**In search of the right biaxial strain in the (0001) plane: the elastic constant C44 of AlN (wurtzite)**

At which biaxial strain in the (0001) plane does the elastic constant C44 of AlN (wurtzite) come to 117 GPa, within 1 GPa? I tried to answer this with PBEsol calculations in Quantum ESPRESSO. I could only run the calculations at 0, +1.5, +3 and +4.5 %, so the answer has to come from those settings.

I began with +4.5 %, which gives 126 GPa. At the edge of the available range, the first setting gives a value above the target. The search is thus restricted to one side. Setting +1.5 % is tried next and yields 116 GPa. This falls within the tolerance, and I stopped there.